For Ag2Pt3 (C2/m), the share of Ag replaced by Cd is varied until the distance to the site's neighbours is within 0.0008 Å of 2.8524 Å. All runs use r2SCAN in VASP. Calculations are available only at 0, 8.33, 12.5 and 25 %.

At 8.33 %, the first calculation yields 2.8481 Å. This is too low. A single run does not show which direction raises the value, so a second run is made at 25 %. It gives 2.8525 Å. That lies within the tolerance, so no further runs are made.